The task is to find the biaxial strain in the (010) plane at which VW2MoS8 (Pmm2) has a density of 6.48 g/cm³, give or take 0.02 g/cm³. We use GFN1-xTB in tblite 0.8.0 and try one setting after another. Only -1.5, -0.75, 0, +0.75 and +1.5 % are available as settings for the runs, and any answer must be chosen from among them.

To get started, we calculate at 0 % and obtain 6.40 g/cm³. Because the current value is too low, we need to push it the other way. Here a basic physical fact helps: stretching a crystal usually lowers its density. Following it, we choose -0.75 % and obtain 6.48 g/cm³. The result lies within the tolerance, which means the search is finished. Reaching 6.48 g/cm³ took two runs.